# Finding the strain along [001] under uniaxial stress at which BaCl2 (fluorite) reaches a given volume per atom

In this exercise, the strain along [001] under uniaxial stress is varied until the volume per atom of BaCl2 (fluorite) equals 32.10 Å³ within 0.01 Å³. The values are calculated with PBEsol using VASP 6.6.1. Calculations are available only at the following settings: 0, +0.5, +1 and +1.5 %.

At 0 %, the initial run gives 31.97 Å³.
As the value found so far is too low and stretching a crystal usually gives it more volume, the search continues with +1 %. The result at this setting is 32.10 Å³.
This agrees with the target within the tolerance, and the search concludes.